We screen 12 crystals that contain antimony for a density of 5.145 g/cm³, within 0.100 g/cm³, calculating one candidate after another with r2SCAN in VASP 6.6.1.

For all candidates, the mean atomic mass is known beforehand:

| candidate | structure | mean atomic mass (u) |
|---|---|---|
| Ga3Sb2P | P3m1 | 81 |
| In4Sb3As | Pmm2 | 112 |
| Ga3Sb | I4/mmm | 83 |
| In4Sb3As | P-4m2 | 112 |
| PdSb2 | Pa-3 | 117 |
| Mg3Sb2 | P-3m1 | 63 |
| AuSb | CsCl type | 159 |
| Sb2H | R-3m | 82 |
| Al2BiSb | P-4m2 | 96 |
| SnSb2 | R-3m | 121 |
| In2Sb | antifluorite | 117 |
| MoSb2 | P6/mmm | 113 |

Among crystals that contain antimony, a higher mean atomic mass has mostly gone with a higher density in earlier results. The search uses this as a guide. The first candidate is SnSb2, with a density of 6.827 g/cm³. Since the value exceeds the target, In4Sb3As (Pmm2) follows, with a lower mean atomic mass (112 u) and a result of 5.577 g/cm³. To lower the result, Al2BiSb is chosen for its lower mean atomic mass of 96 u. It gives 5.187 g/cm³. This crystal satisfies the target within tolerance and is the one sought.